**Picking out one of the films with (110) faces with a given surface energy**

We have 15 films with (110) faces and want the one whose surface energy is 2.0 J/m², within 0.1 J/m². Each candidate gets its own LDA calculation in SIESTA, one after another. From earlier calculations we already know the mean nearest-neighbour distance of each candidate, which is listed here:

<table>
<tr><th>candidate</th><th>crystal structure</th><th>film</th><th>mean nearest-neighbour distance (Å)</th></tr>
<tr><td>CdSe(110)</td><td>zinc blende</td><td>4.3 Å</td><td>2.5617</td></tr>
<tr><td>Na2Te(110)</td><td>antifluorite</td><td>10.2 Å</td><td>3.0164</td></tr>
<tr><td>MgCdAg2(110)</td><td>Heusler</td><td>9.3 Å</td><td>2.8015</td></tr>
<tr><td>NbO(110)</td><td>Pm-3m</td><td>6.9 Å</td><td>1.9776</td></tr>
<tr><td>Pd(110)</td><td>fcc</td><td>6.9 Å</td><td>2.6311</td></tr>
<tr><td>HfTaC2(110)</td><td>P4/mmm</td><td>4.5 Å</td><td>2.1792</td></tr>
<tr><td>NbC(110)</td><td>zinc blende</td><td>5.1 Å</td><td>2.0254</td></tr>
<tr><td>MgZnO2(110)</td><td>P4/mmm</td><td>10.6 Å</td><td>2.0876</td></tr>
<tr><td>SnPb2TeSe2(110)</td><td>I4/mmm</td><td>9.2 Å</td><td>2.9810</td></tr>
<tr><td>InAs(110)</td><td>zinc blende</td><td>8.8 Å</td><td>2.6141</td></tr>
<tr><td>ZnTe(110)</td><td>zinc blende</td><td>10.9 Å</td><td>2.5920</td></tr>
<tr><td>FeSi2(110)</td><td>fluorite</td><td>9.4 Å</td><td>2.2853</td></tr>
<tr><td>InCuSe2(110)</td><td>I-42d</td><td>6.1 Å</td><td>2.4157</td></tr>
<tr><td>SrSe(110)</td><td>rock salt</td><td>19.7 Å</td><td>3.0232</td></tr>
<tr><td>AlCo(110)</td><td>CsCl type</td><td>9.9 Å</td><td>2.3919</td></tr>
</table>

So, going by earlier results for films with (110) faces, a larger mean nearest-neighbour distance mostly means a lower surface energy, and that is how the candidate is chosen. The first candidate is NbO(110), with a surface energy of 3.1 J/m². The value lies above the target. A crystal with a larger mean nearest-neighbour distance should help, so InCuSe2(110) (2.4157 Å) is next, giving 0.5 J/m². Following a straight line through the last two results lands at a mean nearest-neighbour distance near 2.1629 Å. HfTaC2(110), at 2.1792 Å, is the nearest remaining match, and it gives 2.3 J/m². A straight line through the last two results puts the target at a mean nearest-neighbour distance of about 2.2186 Å. Among the candidates left, FeSi2(110) comes nearest with 2.2853 Å, and it gives 2.0 J/m². This is the one we wanted, and the search ends after four runs.